At which biaxial strain in the (001) plane does the volume per atom of MnFeNi6 (P4/mmm) come to 10.466 Å³, within 0.020 Å³? I used PBEsol calculations in VASP 6.6.1 to find out. I can only run the calculation at the following settings: -3.6, -2.4, -1.2 and 0 %.

The first run, at 0 %, gives 10.720 Å³. So far the value is too high. Since stretching a crystal usually gives it more volume, I moved to −1.2 %, which gives 10.601 Å³. A straight line through the two latest runs points to about −2.6 %. The nearest available setting is −2.4 %, where I obtained 10.476 Å³. The result meets the target of 10.466 Å³ within the tolerance, so the search ends after three runs.